## The Debye temperature of InN (zinc blende) as a function of share of In replaced by Al

The target is a Debye temperature of 934.83 K for InN (zinc blende), within 20.00 K. We calculate with PBE in VASP 6.6.1 to locate the share of In replaced by Al that gives it. Runs are available at 25, 50, 75 and 100 % and at no other setting.

A first calculation at 75 % gives 679.59 K. The result is too low. One point does not fix the direction, so we test 50 %, which yields 538.17 K.

The last change takes the value away from the target, so we calculate at 100 %, on the other side, and get 923.37 K. This is within the tolerance, so the search ends.

The table below lists every run described above, in the order we carry them out.

| share replaced (%) | elastic Debye temperature (K) |
|---|---|
| 75 | 679.59 |
| 50 | 538.17 |
| 100 | 923.37 |